The task is to find the thickness of a film with (101) faces that brings the electron affinity of GeO2 (rutile) to 4.852 eV, within 0.040 eV. Each run is a PBEsol calculation in the unnamed plane-wave code. Only the settings 4.8, 7.3, 9.7 and 12.1 Å are open to us.

We begin at 9.7 Å. The result is 5.582 eV. This value is too high. One run does not show which way to go. So a second run is made at 7.3 Å, and it gives 5.069 eV. The last step helped but fell short. Going on to 4.8 Å gives 4.864 eV. The target was 4.852 eV. This result lies within the tolerance, so we stop after three runs.